### Search among films that contain palladium for a given density of states near the Fermi level

We search 9 films that contain palladium for a density of states near the Fermi level of 0.536 states/eV per atom, within 0.009 states/eV per atom. One candidate is calculated at a time, with PBE in CP2K 2026.2.

For each candidate, the mean nearest-neighbour distance is known from earlier calculations. The table shows these values.

| candidate | crystal structure | film | mean nearest-neighbour distance (Å) |
|---|---|---|---|
| PdTeSe(010) | C2/m | 7.9 Å | 2.552 |
| NiPd2IrGe2(010) | P2_1/m | 7.5 Å | 2.450 |
| PdPtSi(100) | I-4m2 | 10.1 Å | 2.449 |
| TiPdSi2(100) | Pmn2_1 | 7.8 Å | 2.505 |
| AlNiPdBi(100) | Pmn2_1 | 6.3 Å | 2.520 |
| CoPdSi2(100) | P2_1 | 9.2 Å | 2.378 |
| NiPdSi2(010) | Pmn2_1 | 16.1 Å | 2.357 |
| PdIrGe(100) | P4/nmm | 3.9 Å | 2.539 |
| AlPd4Si3(100) | – | 11 Å, Al at the surface | 2.448 |

In earlier results for films that contain palladium, the mean nearest-neighbour distance and the density of states near the Fermi level mostly rise together. A larger mean nearest-neighbour distance points to a higher density of states near the Fermi level. This guides the search.

1. First we calculate PdTeSe(010). The density of states near the Fermi level is 0.617 states/eV per atom.
2. This is too high. So a crystal with a smaller mean nearest-neighbour distance is next: AlNiPdBi(100), with 2.520 Å. It gives 0.631 states/eV per atom.
3. The result for AlNiPdBi(100) does not follow the rule of thumb. So mean nearest-neighbour distance does not explain everything. The search continues. Since the result exceeds the target, the next candidate has a smaller mean nearest-neighbour distance. This is TiPdSi2(100) (2.505 Å), which gives 0.537 states/eV per atom.

This crystal is the match. The search took three runs.